## Tuning the share of Cl replaced by H to reach a chosen mean nearest-neighbour distance in NaCl (rock salt)

Take NaCl (rock salt). We change its share of Cl replaced by H until the mean nearest-neighbour distance is 2.80 Å, within 0.02 Å. The calculations are PBE, done in Quantum ESPRESSO 7.5. There are runs at 0, 25, 50, 75 and 100 %. Those are the only settings we can use.

We start at 75 %. The result is 2.61 Å. The result is too low. We need a second point to see the trend. At 100 % we get 2.42 Å.

Use the last two points for a linear estimate. That gives about 50 %. The available setting nearest to it is 50 %, with 2.72 Å. From a straight line through the last two runs, the target sits at roughly 37 %. Running at 25 %, the closest option, gives 2.80 Å. This is close enough to 2.80 Å. We are done, after four runs.